Setting the volume per atom of Au (fcc) by varying the pressure

The aim is the pressure at which Au (fcc) has a volume per atom of 17.07 Å³, to within 0.04 Å³. Calculations use r2SCAN in VASP. Only the settings 0, 2.5, 5 and 7.5 GPa are available for calculation, and no values in between can be run.

First, 7.5 GPa: the run gives 16.84 Å³.

It is known that pressure lowers the volume per atom. Because the current value is too low, the next run used 5 GPa and obtained 17.06 Å³. Since the result is within the tolerance, the search ends.